## Worked example: searching crystals that contain carbon for a given band gap

Suppose a band gap of 7.1 eV is required, within 0.2 eV. Which of 16 crystals that contain carbon provides it? We calculate candidates one at a time, using GPAW 26.7.0 with PBE0@PBE. All geometries come from an earlier relaxation with PBE.

The mean atomic mass of each candidate is already known and listed below.

| candidate | mean atomic mass (u) |
|---|---|
| Si3Ge2C5 (Cm) | 28.96 |
| GeSn2C3N8 (Pm) | 32.72 |
| Si3Sn2C5 (Cm) | 38.17 |
| SiCO4 (C222_1) | 17.35 |
| Mg2Te3C2O3 (C2) | 50.34 |
| Si3Pb2C5 (Cm) | 55.87 |
| GeC (R-3m) | 42.32 |
| SiGeC14 (Imm2) | 16.80 |
| GeC (zinc blende) | 42.32 |
| Sr2P2CCl2 (C2/m) | 45.73 |
| MgCO3 (R-3c) | 16.86 |
| Si5GeC6 (P3m1) | 23.76 |
| SiC2 (P3m1) | 17.37 |
| SiC (R-3m) | 20.05 |
| Mg2C2S3O3 (C2) | 21.68 |
| LiCNO (Cm) | 12.24 |

Since earlier results for crystals that contain carbon show that a higher mean atomic mass mostly comes with a smaller band gap, the mean atomic mass serves as a guide.

Starting with Si3Sn2C5, the calculation gives a band gap of 2.5 eV. As the value falls short of the target, the next candidate should have a lower mean atomic mass. This is LiCNO, at 12.24 u, which gives 7.0 eV. Since this crystal meets the target, the search is complete after two runs.